## Tuning the Young's modulus of TaVN2 (P-6) by share of Ta replaced by Nb

At what share of Ta replaced by Nb does the Young's modulus of TaVN2 (P-6) equal 391.4 GPa to within 1.0 GPa? This is determined by PET-OMat-S calculations in UPET. Runs can be performed at 0, 33.3, 66.7 and 100 %, and at no other setting.

The first run, at 100 %, gives 382.5 GPa.

With 66.7 %, the next run gives 391.4 GPa. This setting was chosen because the first run, made at the outermost available setting, gave a value below the target, which leaves settings on one side only.

The result lies within the tolerance, so the search ends here.